The task: among 10 crystals that contain magnesium, find one with a band gap of 3.68 eV, within 0.10 eV. Each candidate takes a PBEsol calculation in FLEUR MaX-R8.1, run one after another. All structures had first been relaxed with a separate method, LDA. We already have the mean atomic mass for all of them, as listed below.

| candidate | mean atomic mass (u) |
|---|---|
| MgTiO3 (R-3) | 24.0 |
| RbMgF3 (cubic perovskite) | 33.4 |
| MgSc7 (P-6m2) | 42.4 |
| MgZnCd2Te4 (I-4) | 103.1 |
| MgGa2O4 (spinel) | 32.5 |
| Mg4CdHgO6 (P2/m) | 42.2 |
| Mg4ZnCdO6 (P2/m) | 30.9 |
| BaMg2Bi2 (P-3m1) | 120.8 |
| LuMg (CsCl type) | 99.6 |
| MgZnO2 (P4/mmm) | 30.4 |

Among crystals that contain magnesium, a higher mean atomic mass mostly goes with a smaller band gap, according to earlier results. This helps us choose. Starting with LuMg, we get a band gap of 0.00 eV. This lies below the target. A crystal with a lower mean atomic mass comes next, namely Mg4CdHgO6 (42.2 u), and the result is 1.24 eV. Since the value is too low, the next candidate has a lower mean atomic mass: MgTiO3 with 24.0 u, giving 3.66 eV. That is close enough to the target of 3.68 eV, so this crystal is the answer.